We look for the biaxial strain in the (010) plane at which Mo2TeSe3 (Pmm2) has a minimum direct gap of 0.740 eV, within 0.005 eV, and run LDA calculations in GPAW with local orbitals to find it. The crystal structures used here are relaxed beforehand with PBE+D3(BJ). We pick the answer from -2.25, -1.5, -0.75 and 0 %, because those are the only settings we can run.

The first run, at 0 %, gives 0.799 eV. We begin at the edge of the range and get a value that is too high. This leaves one direction open, so we continue with -0.75 % and obtain 0.772 eV. The linear estimate from the last two runs points to about -1.64 %, so we run the nearest setting, -1.5 %, and get 0.737 eV. This meets the target of 0.740 eV within the tolerance, which ends the search after three runs.